Among 11 crystals that contain platinum, which one reaches an effective electron mass of 1.13 mₑ, to within 0.03 mₑ? Candidates are calculated one by one with PBEsol in SIESTA. Structural relaxation was done beforehand with PBE.

The following table shows the band gap of the candidates, as obtained in earlier calculations.

| candidate | structure | band gap (eV) |
|---|---|---|
| Zr2Pt2SiGe | R3m | 1.250 |
| TiPt2SnS8 | C2/m | 0.309 |
| Ti4NiPt3Si4 | P-43m | 0.851 |
| CaZnPt3O8 | R3m | 1.320 |
| Ti2AlPt2P | R3m | 0.650 |
| CaMgPt3O8 | R3m | 1.282 |
| HfPt2SnS8 | C2/m | 0.474 |
| ZrPt2SnS8 | C2/m | 0.419 |
| Ti3Pt3SiGe2 | P3m1 | 0.853 |
| Ti4Ni3PtSi4 | P-43m | 0.459 |
| Cs2PtI3Cl3 | R3m | 1.056 |

For crystals that contain platinum, earlier results suggest that a larger band gap mostly goes with a larger effective electron mass, and the choice of candidates follows this.

ZrPt2SnS8 is calculated first and gives 0.37 mₑ. The result is below the target. I turn to a crystal with a larger band gap, Zr2Pt2SiGe (1.250 eV), which gives 1.14 mₑ. This is the crystal that was looked for, so the search ends here.